We search for the biaxial strain in the (001) plane that brings the mean nearest-neighbour distance of Pb6Te5O (C2/m) to 2.951 Å, with a tolerance of 0.002 Å. Each run uses PET-OMat-S in UPET. The calculations can be set up for the following settings and no others: -2.4, -1.2, 0, +1.2 and +2.4 %.

At 0 %, the first calculation yields 2.931 Å. Since the value is too low and the direction is unknown, we try +1.2 %. This gives 2.925 Å. The wrong direction was taken. On the other side, at -1.2 %, the result is 2.940 Å. The last two runs define a line that meets the target near -3.0 %. Running at -2.4 %, the nearest setting, gives 2.952 Å. The value is close enough to the target, so the search ends after four runs.